## Determination of the biaxial strain in the (10-10) plane that yields a target density in Ba3SrTa2O9 (P6_3/mmc)

Calculations with PET-OMAD-S+D3(BJ) in UPET are used to find the biaxial strain in the (10-10) plane at which the density of Ba3SrTa2O9 (P6_3/mmc) is 6.97 g/cm³, within 0.01 g/cm³. Within the present scheme, calculations are possible exclusively at -2.4, -1.6, -0.8 and 0 %.

The search begins at -2.4 %, where the value is 7.17 g/cm³. The current value is too high. It is known that stretching a crystal usually lowers its density. The search therefore moves to -1.6 %, which yields 7.11 g/cm³. A linear estimate from the last two runs gives about +0.27 %. Since 0 % is the nearest available setting, it is used next, yielding 6.97 g/cm³. This value meets the target of 6.97 g/cm³ within the tolerance, and no further run is needed.